# Selecting among crystals that contain germanium a crystal with a chosen density

Our question is which of 11 crystals that contain germanium has a density equal to 5.389 g/cm³, within a tolerance of 0.060 g/cm³. We answer it by calculating one candidate at a time, with rVV10 in the unnamed code. Before we begin, we collect the known values of mean atomic mass for all candidates in a table.

```
candidate    structure  mean atomic mass (u)
GeSnBi4Te8         P-1                   146
Sc2GeTe2Se2       R-3m                    82
VGe2SbS5          P3m1                    53
YGa3GeTe7         P3m1                   105
Ge3Sn5O8          P4mm                    59
Ge2TeSe           P2/m                    88
Sc2Ge2Te5        P-3m1                    97
Ga3Ge2            R-3m                    71
Ge2SeS              Pm                    64
Ga2GeSb2Te7       P3m1                   112
Al2Ge2Se5        P-3m1                    66
```

For crystals that contain germanium, earlier results suggest a simple rule: where the mean atomic mass is higher, the density is mostly higher as well. We let this rule guide the search.

We begin with Sc2GeTe2Se2. Its density comes out as 4.818 g/cm³. Because this is too low, the next run is for YGa3GeTe7, a crystal with a higher mean atomic mass (105 u). It yields 5.841 g/cm³. If we draw a straight line through the last two results, we expect the target near a mean atomic mass of 95 u. The closest remaining crystal is Sc2Ge2Te5 (97 u), which yields 5.414 g/cm³. This crystal meets the target within the tolerance, which concludes the search.